A wanted mean nearest-neighbour distance for ZrHfTa2Si4 (Pmm2) by adjusting the biaxial strain in the (001) plane

Sought: the biaxial strain in the (001) plane that brings the mean nearest-neighbour distance of ZrHfTa2Si4 (Pmm2) to 2.753 Å, within 0.002 Å. Each run uses r2SCAN in VASP. Runs are restricted to 0, +1, +2 and +3 %, and the search is confined to these settings.

Starting at 0 %, the result is 2.719 Å.
It is known that stretching a crystal usually moves its atoms apart. Because the current value is too low, the next run used +1 % and obtained 2.732 Å.
A straight line through the last two runs reaches the target at about +2.6 %. The nearest available setting, +3 %, gives 2.754 Å.
That result is within the tolerance, and the search stops after three runs.